We determine at what thickness of a film with (10-10) faces the mean nearest-neighbour distance of HgS (wurtzite) comes to 2.4947 Å within a tolerance of 0.0020 Å. The calculations are carried out with PBE in Quantum ESPRESSO. Within the present set of calculations, the setting can take only the values 3.7, 7.4, 11 and 14.7 Å, and values in between are not accessible.

A first calculation at 11 Å gives a value of 2.5243 Å. The result lies above the target. One run alone does not reveal the direction in which to move, so we try 3.7 Å next and obtain 2.4947 Å. Since this falls inside the tolerance, the search ends, after two runs in total.